A crystal with a chosen band gap among crystals that contain indium

Among 9 crystals that contain indium, one with a band gap of 0.36 eV is sought. The tolerance is 0.08 eV. Candidates are calculated one after the other with PBE+D3 in VASP.

The mean atomic mass needs no calculation here. The known values are listed below.

| candidate | structure | mean atomic mass (u) |
|---|---|---|
| Ga3InSe4 | P3m1 | 80 |
| Al3Ga2InP6 | P31m | 43 |
| In3Te4 | Fd-3m | 122 |
| InTe | P6_3/mmc | 121 |
| AlInO3 | R3c | 38 |
| InB3As4 | P-43m | 56 |
| AlInGe | P6_3/mmc | 71 |
| Al3Ga2InN6 | P31m | 35 |
| InAu | CsCl type | 156 |

Earlier results cover crystals that contain indium. In them, a smaller band gap usually accompanies a higher mean atomic mass. That trend guides which candidate comes next.

The opening candidate is Al3Ga2InP6, with a result of 1.54 eV. The result is too high. Next comes Ga3InSe4, with a higher mean atomic mass of 80 u. Its value is 0.52 eV. Too high. The next pick is InTe, whose mean atomic mass is higher, at 121 u. The result is 0.17 eV. After three runs, the search stops. The wanted crystal should have a mean atomic mass from 80 u to 121 u. That follows from the results and the rule used so far. No candidate left to try lies in this interval. The closest result is that of Ga3InSe4, with 0.52 eV.